I want to find the strain along [010] under uniaxial stress at which CaGe2O5 (P-1) has a band gap of 2.384 eV, within 0.002 eV. For this I use revPBE+D3(BJ) in CP2K. I should add that the structures themselves were relaxed earlier with PBE, not with the method used for these values. I can only run the calculation at -1.5, 0, +1.5 and +3 %, so I will restrict the search to these settings.

The first run, at +1.5 %, gives 2.336 eV. So far the result is too low, but one point alone does not show the direction. At -1.5 % I obtain 2.384 eV. This is near enough to 2.384 eV, and the search is finished.